Which share of N replaced by C gives ZrHfN2 (P-6m2) a lattice parameter c of 5.4741 Å, within 0.0040 Å? This is found by calculation, with r2SCAN in VASP. The choice is restricted to 0, 5.56, 12.5 and 25 %.

The search begins at 0 %, which gives 5.4541 Å. The first run used the setting at one end of the range, and its value was too low. Only settings on one side remain, so 5.56 % is next. It gives 5.4589 Å. On a linear estimate the target lies at about 23.2 %. The nearest setting that can be used is 25 %. It gives 5.4874 Å. A straight line through the last two runs reaches the target at about 15.9 %. The nearest available setting, 12.5 %, gives 5.4664 Å. No setting meets the tolerance. The target of 5.4741 Å lies between the results for 12.5 % and 25 %, which are neighbouring settings, but neither is close enough. The nearer is 12.5 %, at 5.4664 Å. A straight line between the two results reaches 5.4741 Å at about 17.1 %.